**Finding the strain along [100] under uniaxial stress that gives Ta2O5 (C2/c) its wanted minimum direct gap**

The task: find the strain along [100] under uniaxial stress that gives Ta2O5 (C2/c) a minimum direct gap of 3.301 eV, within 0.008 eV. We use TM in VASP 6.6.1. The available runs use 0, +0.75, +1.5 and +2.25 %, and nothing lies in between.

We start at 0 % and obtain 3.462 eV.

The search starts at the end of the available range, but the value there is too high. As a result, every remaining candidate lies on one side, and +1.5 % comes next. It yields 3.355 eV.

Drawing a straight line through the last two results, we expect the target at about +2.26 %. The closest setting we can use is +2.25 %, which yields 3.297 eV.

This lies within the tolerance, so the search stops after three runs.